We want the biaxial strain in the (001) plane at which ZnCu2O4 (I4_1/a) has a mean nearest-neighbour distance of 1.864 Å, give or take 0.002 Å. I used r2SCAN in VASP 6.6.1 to find it. At the moment the only settings I can compute are -2.4, -1.2, 0, +1.2 and +2.4 %.

Starting at -2.4 %, I got 1.855 Å.

Right now the value is too low. Since stretching a crystal usually moves its atoms apart, I moved to -1.2 %. The value there is 1.863 Å.

This one is within the tolerance. The search is finished.